# Finding the strain along [1-100] under uniaxial stress that gives Te (P3_121) a chosen mean nearest-neighbour distance

The aim is to find the strain along [1-100] under uniaxial stress at which Te (P3_121) has a mean nearest-neighbour distance of 2.9049 Å, to within 0.0004 Å. Each trial setting is calculated with PBEsol using GPAW 26.7.0. Runs are available at -1.2, 0, +1.2 and +2.4 % and at no other settings.

A first calculation at 0 % returns 2.9037 Å.

Since the result is below the target and one run gives no direction, we add a run at −1.2 %, which yields 2.9047 Å.

That is within the tolerance, and the search stops here, after two runs in total.